# Biaxial strain in the (0001) plane as a means of setting the volume per atom of Cd2HgS3 (P3m1)

We determine the biaxial strain in the (0001) plane at which the volume per atom of Cd2HgS3 (P3m1) reaches 27.0 Å³ to within 0.1 Å³, using PBE calculations in VASP 6.6.1. The search is restricted to the discrete settings -1, 0, +1 and +2 %.

A first run is performed at 0 % and gives 26.4 Å³. The present value is too low. Because stretching a crystal usually gives it more volume, the appropriate next setting is +2 %, and this yields 27.0 Å³. The target is reproduced within the tolerance, and the search terminates at this point.